For GeSiC2 (R3m), we looked for the biaxial strain in the (0001) plane at which the mean nearest-neighbour distance was 1.778 Å, give or take 0.001 Å. We ran PET-OMAD-S+D3(BJ) in UPET 0.3.1 at one setting after another. We restricted ourselves to 0, +1, +2 and +3 %, because no calculations could be carried out at any other setting.

At 0 %, the first calculation gave 1.752 Å. We were too low at this stage. Since stretching a crystal usually moves its atoms apart, we moved to +2 %, on the side that should correct this. That run gave 1.769 Å.

A straight line through the last two runs reached the target at about +3.1 %. The nearest setting available was +3 %, which gave 1.778 Å. This was within the tolerance, so the search stopped here.